The search covers 12 crystals of space group R3m, and ends when a candidate with a density of 3.898 g/cm³, within 0.200 g/cm³, is found. Each PET-MAD-S 1.6+D3(BJ) calculation is done in UPET 0.3.1. The table below gives the known mean atomic mass of every candidate.

| candidate | mean atomic mass (u) |
|---|---|
| Al2CS | 25 |
| SnPbAsP | 108 |
| Bi3SbTe6 | 151 |
| Zn4SnSe2S3 | 63 |
| ZnCd3Te3S | 102 |
| VAlC2 | 25 |
| InSbTe2Se | 114 |
| GaIn4N5 | 60 |
| AlBP2 | 25 |
| Al2GaIn2P5 | 51 |
| GaAlSb2 | 85 |
| SiGeN2 | 32 |

Among crystals of space group R3m, a higher mean atomic mass has mostly gone with a higher density in earlier results. The search uses this to pick the next candidate.

Starting with GaAlSb2, the result is 4.910 g/cm³. The value is above the target. The next candidate has a lower mean atomic mass: GaIn4N5, at 60 u, which gives 6.808 g/cm³. For GaIn4N5 the result moves away from the target, which shows that the mean atomic mass does not decide everything. As the result is too high, the search moves to a lower mean atomic mass, choosing Al2CS (25 u). This gives 2.691 g/cm³. On a linear estimate, the target corresponds to a mean atomic mass near 35 u. Among the remaining crystals SiGeN2 is closest, at 32 u, and its result is 3.965 g/cm³. This is the crystal that matches 3.898 g/cm³, so the search finishes here.